We want the in-plane stress of NbS3 (P-1) to be 1.522 GPa, within 0.300 GPa. The question is which biaxial strain in the (001) plane gives this. Calculations with HSE06+D3 in VASP 6.6.1 answer it. Only the following settings can be computed: -1.6, -0.8, +0.8 and +1.6 %.

At -0.8 %, the first calculation gives -1.522 GPa.

The value so far is too low. We know that more stretching needs more tensile stress. So the next setting is +1.6 %, on the side this points to. It gives 2.692 GPa.

The last two runs define a straight line. On it, the target lies at roughly +0.93 %. The closest setting we can use is +0.8 %, which gives 1.392 GPa.

The result lies within the tolerance. We are done after three runs.